**Choosing the thickness of a film with (010) faces that gives ZnGeN2 (P2_1/c) a wanted mean nearest-neighbour distance**

At which thickness of a film with (010) faces does the mean nearest-neighbour distance of ZnGeN2 (P2_1/c) come to 1.8646 Å, within 0.0010 Å? This is answered with calculations in UPET, using PET-OMAD-S+D3(BJ). Calculations are available only at 6.4, 9.6, 12.7 and 15.9 Å.

At 6.4 Å, the first run gives 1.8360 Å. The first run was made at a setting at one end of the range, and its value was too low, so only settings on one side remain. The next run therefore uses 12.7 Å, which gives 1.8602 Å. The last step helped but did not go far enough. The next run, at 15.9 Å, goes further. It gives 1.8641 Å. The result falls inside the tolerance. The search is complete.